Which of 12 crystals that contain gallium has a band gap of 1.52 eV, within 0.06 eV? We calculate the band gap for one candidate at a time, with PBE in VASP. Each candidate's mean atomic mass is already available:

```
candidate   structure  mean atomic mass (u)
Al2Ga2CoAu       R-3m                 74.89
ScGaInN3         C2/c                 45.25
AlGa4InAs6       C222                 72.52
GaCuS2           P3m1                 49.35
Ga3InSb3As        R3m                 95.52
Ga3InAsP3          Cm                 61.48
Ga3InSb3N         R3m                 87.91
Sc2GaN3      P6_3/mmc                 33.61
YAlGa2N4         P2/m                 38.92
GaB2P3         Cmc2_1                 30.71
Ga2Cu       CdI2 type                 67.66
Al2Ga2InP5       Imm2                 46.31
```

Earlier results for crystals that contain gallium show that those with a higher mean atomic mass mostly have a smaller band gap. We use this to guide the choice.

Starting with Al2Ga2InP5, we get a band gap of 1.42 eV.

The result is below the target, so we move to a lower mean atomic mass. The crystal ScGaInN3, at 45.25 u, gives 1.50 eV.

So this is the crystal we wanted, found after two runs.